Si2Ge4SnPb (I-4): tuning the volume per atom through the biaxial strain in the (001) plane

For Si2Ge4SnPb (I-4), the volume per atom depends on the biaxial strain in the (001) plane. The aim is a volume per atom of 25.52 Å³, within 0.06 Å³. We calculate it with PBE in GPAW 26.7.0. Only the settings -2, -1, 0, +1 and +2 % can be computed. Values between them are not available.

The search starts at 0 %, which gives 26.18 Å³. So far the result is too high. It is known that stretching a crystal usually gives it more volume. The search therefore moves to -1 %. The value there is 25.88 Å³. A linear estimate from the last two results points to about -2.2 %. We take the closest setting, -2 %, and obtain 25.56 Å³. The result is close enough to 25.52 Å³. The search is complete after three runs.